Calculations with rSCAN in Quantum ESPRESSO 7.5 are used to find, among 8 crystals that contain magnesium, one whose minimum direct gap is 1.7 eV within 0.1 eV. Candidates are taken one at a time. The structures used had previously been relaxed with PBE.

The table below gives the known mean atomic mass of each candidate.

| candidate | mean atomic mass (u) |
|---|---|
| MgZnO2 (R-3m) | 30.42 |
| MgZnO2 (P4/mmm) | 30.42 |
| BaMgTi2O6 (Pmm2) | 35.34 |
| MgZnO2 (P3m1) | 30.42 |
| MgZn3O4 (P3m1) | 35.56 |
| MgZn5O6 (P-3m1) | 37.27 |
| MgZn2O3 (Imm2) | 33.84 |
| MgO (rock salt) | 20.15 |

Previous work on crystals that contain magnesium shows that a higher mean atomic mass usually goes with a smaller minimum direct gap. Within crystals that contain magnesium, this serves as a guide when choosing which candidate to calculate.

The first calculation, for MgO, yields 5.2 eV. Since the result exceeds the target, BaMgTi2O6 is chosen next for its higher mean atomic mass of 35.34 u. Its value is 3.6 eV. This is too high, so the next candidate has a higher mean atomic mass: MgZn5O6, with 37.27 u. It gives 1.8 eV. Being within the tolerance, this crystal satisfies the search, and no further candidates are examined.